Using PBE in Quantum ESPRESSO 7.5, we searched for the biaxial strain in the (001) plane giving a mean nearest-neighbour distance of 2.0186 Å for Si2GeC (Pmn2_1), to within 0.0005 Å. The search was limited to the settings for which runs were possible, namely -2.25, -1.5, -0.75 and 0 %.

The first run, at 0 %, gave 2.0255 Å.

The result so far was too high. It is known that stretching a crystal usually moves its atoms apart, so -0.75 % was chosen next and gave 2.0220 Å.

From a straight line through the last two points, the target lay at about -1.48 %. The run at -1.5 %, the nearest setting, gave 2.0187 Å.

This was within the tolerance, and the search ended after three runs.